# Screening of crystals of four elements for formation energy

Which of 16 crystals of four elements has a formation energy of -1.439 eV/atom, within 0.100 eV/atom? To answer this, the formation energy is calculated for one candidate at a time with PBEsol in GPAW.

Each candidate's mean atomic mass, known beforehand, is given in the following table.

| candidate | structure | mean atomic mass (u) |
|---|---|---|
| Nb6WAs5C2 | P3m1 | 81.42 |
| ZrHfGe2O8 | I-4 | 45.25 |
| Sr2TaAlO6 | Fm-3m | 47.92 |
| Nb2SnPbO6 | P4/mmm | 60.77 |
| ZnCu2SnO4 | P-3m1 | 46.90 |
| Rb2Sn2Pb2O7 | P-3 | 71.90 |
| Zn4Te2SeS | Cm | 78.47 |
| Mn4CdP4S | I4/mmm | 48.81 |
| MgZnCd2Se4 | Pm | 78.80 |
| SnPb7Se4S4 | Cmmm | 125.83 |
| Cs2Ag4BrCl5 | Amm2 | 79.54 |
| WSnH2O6 | R-3 | 40.06 |
| NaAg2IBr2 | P3m1 | 87.57 |
| Li4Mg4BiAs3 | P-43m | 46.56 |
| Sc2TaNbO8 | Immm | 40.98 |
| AlInAg2Se4 | Ama2 | 84.18 |

Among crystals of four elements, a higher mean atomic mass has mostly gone with a higher formation energy in earlier results. The choice of candidate follows this.

Calculation begins with MgZnCd2Se4, which gives -0.743 eV/atom.

The value is above the target. Moving to a lower mean atomic mass, the search turns to Nb2SnPbO6 (60.77 u), which gives -2.029 eV/atom.

According to a linear estimate from the last two results, the target corresponds to a mean atomic mass of about 69.04 u. The nearest remaining candidate is Rb2Sn2Pb2O7, at 71.90 u, which yields -1.456 eV/atom.

Since its value falls within the tolerance, this crystal is the one sought.